The aim was to find, among 11 crystals of three elements, a crystal whose effective hole mass equals 1.627 mₑ to within 0.070 mₑ. Each candidate was calculated in turn using PBE in GPAW. The band gap of each candidate, as obtained in earlier calculations, appears in the table below.

| candidate | structure | band gap (eV) |
|---|---|---|
| ScInN2 | R3m | 1.23 |
| Al3Sb2As | I-4m2 | 0.91 |
| Be6TeSe5 | Cm | 2.40 |
| Y2TiO5 | Cmcm | 3.19 |
| HfTi3O8 | Cmmm | 1.96 |
| Mg4TeSe3 | P3m1 | 1.66 |
| TiSiO4 | P321 | 3.56 |
| Cd6SeS5 | P3m1 | 0.70 |
| TaInO4 | P2/c | 3.51 |
| CuBS2 | I-42d | 1.74 |
| Cd3SeS2 | P3m1 | 0.65 |

The selection relied on a trend seen in earlier results for crystals of three elements, in which a larger band gap usually accompanies a larger effective hole mass.

The first candidate, TaInO4, gave an effective hole mass of 2.091 mₑ. The result lies above the target. The next candidate, Y2TiO5, has a smaller band gap (3.19 eV) and gave 1.568 mₑ. As the value lies within the tolerance, this is the crystal sought, found after two runs.